From 11 films with (11-20) faces, a crystal with a surface energy of 0.63 J/m², within 0.08 J/m², is to be found. Candidates are calculated singly with PBEsol in Quantum ESPRESSO.

For each candidate, the mean nearest-neighbour distance from previous calculations is shown in the table below.

```json
[
  {"candidate": "InAgAu(11-20)", "crystal structure": "R3m", "film": "4.7 Å", "mean nearest-neighbour distance (Å)": 2.7431},
  {"candidate": "MgTiIn2N4(11-20)", "crystal structure": "P-6m2", "film": "8.8 Å", "mean nearest-neighbour distance (Å)": 2.0094},
  {"candidate": "CaSb2O6(11-20)", "crystal structure": "P-31m", "film": "7.9 Å", "mean nearest-neighbour distance (Å)": 1.9946},
  {"candidate": "SrMg2Bi2(11-20)", "crystal structure": "P-3m1", "film": "7.2 Å", "mean nearest-neighbour distance (Å)": 2.9771},
  {"candidate": "Ba2SO(11-20)", "crystal structure": "R-3m", "film": "6.2 Å", "mean nearest-neighbour distance (Å)": 2.6960},
  {"candidate": "Hf4Al2CN(11-20)", "crystal structure": "P-3m1", "film": "4.8 Å", "mean nearest-neighbour distance (Å)": 2.2948},
  {"candidate": "Pb2TeS(11-20)", "crystal structure": "R-3m", "film": "10.9 Å", "mean nearest-neighbour distance (Å)": 2.8986},
  {"candidate": "CoNi(11-20)", "crystal structure": "WC type", "film": "3.7 Å", "mean nearest-neighbour distance (Å)": 2.3210},
  {"candidate": "Hg2AsI(11-20)", "crystal structure": "R3m", "film": "9.0 Å", "mean nearest-neighbour distance (Å)": 2.5882},
  {"candidate": "CuIr(11-20)", "crystal structure": "WC type", "film": "8.0 Å", "mean nearest-neighbour distance (Å)": 2.5235},
  {"candidate": "FeTe(11-20)", "crystal structure": "NiAs type", "film": "8.0 Å", "mean nearest-neighbour distance (Å)": 2.5277}
]
```

For films with (11-20) faces, earlier calculations indicate that the surface energy is mostly lower where the mean nearest-neighbour distance is larger. Candidates are selected with this in mind.

First, CuIr(11-20) is calculated. Its surface energy is 2.54 J/m². Since the value is too high, SrMg2Bi2(11-20) is calculated next for its larger mean nearest-neighbour distance of 2.9771 Å. The result is 0.61 J/m². This crystal is therefore the one that was sought, and the search ends.